Which pressure gives ScP2S4I (P4/mmm) a change in volume per atom of −7.105 %? We accept results within 0.300 %. The calculations use VASP 6.6.1 with r2SCAN. Only a fixed set of settings can be used. These are 1.5, 3, 4.5 and 6 GPa.

The first setting is 6 GPa. It gives −9.181 %. The first setting lies at the end of the range. Its value is too low. So the search continues on the one side that is left, with 4.5 GPa. This gives −7.161 %. The value matches −7.105 % within the tolerance, and no further run is needed.